Question: at which biaxial strain in the (001) plane does the mean nearest-neighbour distance of AlF3 (ReO3 type) reach 1.7740 Å, within 0.0020 Å? Calculations with PET-MAD-S 1.6 in UPET are used to find out. The available settings are -3, -2, -1 and 0 %, and no others can be run.

Starting at 0 %, the calculation gives 1.7994 Å. Stretching a crystal usually moves its atoms apart. With the value too high, that points to -1 % as the next setting. Result: 1.7871 Å. A straight line through the last two runs reaches the target at about -2.1 %. The nearest available setting is -2 %, which gives 1.7747 Å. Close enough to 1.7740 Å. Stopped after three runs.